# Screening crystals that contain arsenic for a target density

This search covers 10 crystals that contain arsenic. The aim is a density of 4.386 g/cm³, with a tolerance of 0.050 g/cm³, and the density is computed with PBEsol in VASP 6.6.1 for one candidate at a time.

To guide the choice, the table gives the mean atomic mass of every candidate, which we already have.

<table>
<tr><th>candidate</th><th>structure</th><th>mean atomic mass (u)</th></tr>
<tr><td>GaAs</td><td>zinc blende</td><td>72.32</td></tr>
<tr><td>Sc3In2As3N8</td><td>Pm</td><td>43.83</td></tr>
<tr><td>GaIn4Sb4As</td><td>Imm2</td><td>109.10</td></tr>
<tr><td>Al2In6Sb7As</td><td>Cm</td><td>104.38</td></tr>
<tr><td>Al2Ga4AsP5</td><td>Cm</td><td>46.89</td></tr>
<tr><td>Al2Ga2SbAs2P</td><td>Fmm2</td><td>62.00</td></tr>
<tr><td>Al4In2As5N</td><td>P3m1</td><td>60.52</td></tr>
<tr><td>AlGa2In2As5</td><td>R3m</td><td>77.07</td></tr>
<tr><td>GaIn5Sb3As3</td><td>Cm</td><td>102.82</td></tr>
<tr><td>Ga3AsP2</td><td>Cmc2_1</td><td>57.67</td></tr>
</table>

Among crystals that contain arsenic, a higher mean atomic mass has mostly gone together with a higher density in earlier results. That trend helps decide which candidate to try next.

The search begins with Al2In6Sb7As, with a density of 5.364 g/cm³. That is too high, so the next candidate should have a lower mean atomic mass. We chose Al2Ga2SbAs2P, whose mean atomic mass is 62.00 u, and it gives 4.380 g/cm³. That matches the target of 4.386 g/cm³ within the tolerance, and the search ends after two runs.